A wanted minimum direct gap among crystals that contain lead

Question: which of 11 crystals that contain lead reaches a minimum direct gap of 0.478 eV, within 0.090 eV? Candidates are taken one by one and calculated with PBEsol in GPAW. For each candidate, the mean nearest-neighbour distance is already available from earlier work. The table lists them.

```
candidate           mean nearest-neighbour distance (Å)
TlPbBr3 (R-3c)                                     3.02
Cs2SnPbI6 (P4/m)                                   3.27
Rb2SnPbI6 (P4/mmm)                                 3.33
SrHf2PbO6 (Fm-3m)                                  2.23
Pb3Te2Se (I4/mmm)                                  3.10
ZrPb3O5 (I4/mcm)                                   2.19
Cd2Pb3Se5 (C2/m)                                   2.83
Ti2SnPb3O9 (Pm)                                    2.03
PbZrO3 (P4mm)                                      2.12
SnPb2Te2Se (P-3m1)                                 3.10
Cd2PbS3 (Cc)                                       2.55
```

To choose among the candidates, we use what earlier results show for crystals that contain lead: a larger mean nearest-neighbour distance mostly comes with a smaller minimum direct gap. First calculated: ZrPb3O5, giving 1.641 eV. Above the target. Next is Cd2Pb3Se5, with a mean nearest-neighbour distance of 2.83 Å, which is larger. The calculation gives 0.943 eV. From the last two results, a straight line meets the target at a mean nearest-neighbour distance of roughly 3.26 Å. Among those left, Cs2SnPbI6 is nearest with 3.27 Å, and its result is 0.714 eV. The result is too high. We move to a crystal with a larger mean nearest-neighbour distance, Rb2SnPbI6 (3.33 Å), which gives 0.525 eV. The result is within the tolerance. This is the crystal we were searching for.